In-plane stress of NbSi5C6 (P3m1) as a function of biaxial strain in the (0001) plane

Calculations with PBEsol in GPAW were used to find the biaxial strain in the (0001) plane giving NbSi5C6 (P3m1) an in-plane stress of -4.5 GPa, within 0.9 GPa. No runs were possible between or beyond the listed settings, which were -1.6, -0.8, +0.8 and +1.6 %.

The first run, at -1.6 %, gave -9.0 GPa. The value so far was too low. Since more stretching needs more tensile stress, the next run used -0.8 %, which gave -4.4 GPa. That met the target of -4.5 GPa within the tolerance, so the search stopped.